Setting the ionisation energy of GaAlP2 (P3m1) by thickness of a film with (11-20) faces

For GaAlP2 (P3m1), I searched for the thickness of a film with (11-20) faces that gives an ionisation energy of 5.83 eV, within 0.01 eV. The runs used LDA in CP2K 2026.2. The geometries come from an earlier relaxation with r2SCAN. That is not the method behind the values here. Any run would have to use one of 3.8, 5.8, 7.7 and 9.6 Å.

I started at 3.8 Å. That gives 6.01 eV. Since the first run already used a setting at the end of the range, there was nowhere to go but back. Its value had been too high. I moved to 7.7 Å. That run gives 5.82 eV. This one is within the tolerance. The search is finished.